**TaMoN (P4/nmm): distance to the site's neighbours controlled by share of N replaced by As**

To locate the share of N replaced by As that brings the distance to the site's neighbours of TaMoN (P4/nmm) to 2.624 Å (tolerance 0.080 Å), we carried out a series of HSE06 calculations with the unnamed plane-wave code. Calculations are available only at the following settings: 0, 6.25, 12.5 and 25 %.

At 25 %, the calculation gives 2.848 Å. A value above the target at the limiting setting restricted the search to the settings on the opposite side. Accordingly, 6.25 % was chosen for the second run, and it gave 2.414 Å.

Drawing a straight line through the two most recent runs gives an estimate of about 15.3 %. The nearest setting available is 12.5 %, which yields 2.424 Å. The search ends without a setting that meets the tolerance. The target of 2.624 Å falls between the results obtained at 12.5 % and 25 %, which are adjacent among the available settings. The nearest value, 2.424 Å, belongs to 12.5 %. A straight line between the two results would reach the target at about 18.4 %.